Which of 13 crystals of three elements has a maximum zone-centre phonon frequency without LO shift of 667 cm⁻¹, within 30 cm⁻¹? We calculate the maximum zone-centre phonon frequency without LO shift one candidate at a time with r2SCAN in the unnamed plane-wave code.

Previous calculations provide the following values of volume per atom for the candidates:

```
candidate  structure  volume per atom (Å³)
YAlO3         I4/mcm                 10.04
Cd2TeS           R3m                 30.08
LaScO3          Pnma                 13.32
ZnSiO3          C2/m                  9.44
ZnSiO3           R-3                  8.96
Ti3SnO8         Immm                 10.84
Zr2N2O        I4/mmm                 17.80
B2PN           P-4m2                  8.71
CaCu2P2       I4/mmm                 15.54
YTaO4           P2/c                 12.27
Nb5Co4W       P4/mmm                 14.61
NbPS4            I-4                 25.84
La5Pb3Br    P6_3/mcm                 32.56
```

For crystals of three elements, a lower maximum zone-centre phonon frequency without LO shift has mostly been found together with a larger volume per atom, and the selection relies on this.

1. Starting with CaCu2P2, we obtain a maximum zone-centre phonon frequency without LO shift of 374 cm⁻¹.
2. To raise the result, the search moves to a smaller volume per atom with B2PN (8.71 Å³), which gives 921 cm⁻¹.
3. From a straight line through the latest two points, the target corresponds to a volume per atom of about 11.88 Å³. We calculate YTaO4 (12.27 Å³), the closest match, and obtain 815 cm⁻¹.
4. To lower the result, the search moves to a larger volume per atom with Nb5Co4W (14.61 Å³), which gives 255 cm⁻¹.
5. Drawing a straight line through the last two results suggests a volume per atom near 12.89 Å³. The nearest remaining candidate is LaScO3 (13.32 Å³), giving 669 cm⁻¹.

The search concludes with this crystal, which matches the target.